For Pb2TeSe (R-3m), the pressure is varied until the band gap comes to 0.38 eV within 0.01 eV. Runs use FLEUR with PW91. Geometries were relaxed with PBEsol in a preceding step. Each run must use one of the following settings: 0, 0.5, 1 and 2 GPa.

The search starts at 1 GPa with a result of 0.43 eV. The value is too high. With only one run the direction is unknown, so the next run probes 0 GPa and gives 0.48 eV.

From a straight line through the last two results, the target lies near 2.00 GPa. At 2 GPa, the closest available setting, the result is 0.38 eV. The tolerance is met, which completes the search after three runs.

The complete list of runs, in chronological order, is as follows.

| pressure (GPa) | band gap (eV) |
|---|---|
| 1 | 0.43 |
| 0 | 0.48 |
| 2 | 0.38 |